Among 11 films that contain bromine, we looked for a crystal whose surface energy came to 0.166 J/m², to within 0.007 J/m², running r2SCAN in the unnamed plane-wave code for one candidate at a time.

The table below gave the mean nearest-neighbour distance for every candidate, taken from earlier calculations.

| candidate | crystal structure | film | mean nearest-neighbour distance (Å) |
|---|---|---|---|
| PbSbS2Br(100) | C2/m | 20.5 Å | 2.675 |
| Zn6As3BrCl2(10-10) | P31m | 18.5 Å | 2.367 |
| RbPb2AsBr2(11-20) | P-6m2 | 8.6 Å | 3.023 |
| CsIBr2(10-10) | R-3m | 14.8 Å | 2.970 |
| KBrO3(11-20) | R3m | 8.9 Å | 1.887 |
| CsCaBr3(10-10) | P6_3/mmc | 20.0 Å | 3.065 |
| LiCuBrCl(11-20) | P3m1 | 3.9 Å | 2.286 |
| LiBr(001) | rock salt | 8.3 Å | 2.673 |
| BiSb2I2Br(100) | P2_1 | 8.7 Å | 2.820 |
| GaAgBrN(11-20) | R3m | 6.6 Å | 2.120 |
| Rb2SiI5Br(100) | I4mm | 11.8 Å | 2.866 |

For films that contain bromine, earlier results suggested that when the mean nearest-neighbour distance was larger, the surface energy was mostly lower. That steered the choice.

Our first calculation was for GaAgBrN(11-20) and gave a surface energy of 0.455 J/m². With the result above the target, we chose CsCaBr3(10-10), which had a larger mean nearest-neighbour distance at 3.065 Å, and got 0.082 J/m². Going by a straight line through the two latest results, we wanted a mean nearest-neighbour distance near 2.852 Å. That pointed to Rb2SiI5Br(100), with 2.866 Å, which gave 0.095 J/m². Since the result was below the target, we moved to a smaller mean nearest-neighbour distance and took LiBr(001) (2.673 Å), which gave 0.162 J/m². So this was the crystal we had been looking for.